We look for a crystal among 11 crystals that contain tin whose volume per atom is 8.98 Å³, to within 0.60 Å³. Each candidate is calculated in turn with SevenNet-l3i5+D3(BJ), using SevenNet. The mean atomic mass of each candidate is already known and is listed in the following table.

```
candidate   structure  mean atomic mass (u)
MgSnO2           P4mm                  43.8
ZnSnSe2           R3m                  85.5
TiSn3O8          Immm                  44.3
MgCd2Sn3O6       P4mm                  58.4
SnPbI4           P2/m                 138.9
Sr2HfSnO6      P4/mcc                  56.8
HfSi2SnO8       I-4m2                  40.1
PtSnSe2S2          Pm                  89.3
Sn2SeS3            Cm                  68.8
ZrHfTiSnO8         P2                  47.0
Si3SnO8          Pmmm                  27.6
```

Earlier results for crystals that contain tin show that those with a higher mean atomic mass mostly have a larger volume per atom. This guides the choice of the next candidate.

The first candidate is SnPbI4, and its volume per atom comes out as 41.05 Å³. The result lies above the target. We therefore move to a lower mean atomic mass and calculate Si3SnO8 (27.6 u), which yields 9.04 Å³. This crystal is the one sought, and the search ends with two runs in total.